For BiOF (P4/nmm), the aim was to find the pressure at which the volume per atom came to 14.68 Å³, to within 0.06 Å³. This was done by calculations with PBEsol, using the unnamed plane-wave code. No settings other than -2, -1, 0, 3, 7, 15, 30, 50, 75 and 100 GPa could be used for the runs.

The first run, at 0 GPa, gave 14.34 Å³. The value obtained so far was too low. Since pressure lowers the volume per atom, the next run used -1 GPa, which gave 14.48 Å³.

A straight line through the last two runs reached the target at about -2.4 GPa. The nearest available setting was -2 GPa, which gave 14.64 Å³. It fell within the tolerance, so the search stopped at this point.

For reference, every run of this search is collected below in chronological order.

```
pressure (GPa)  volume per atom (Å³)
0                              14.34
-1                             14.48
-2                             14.64
```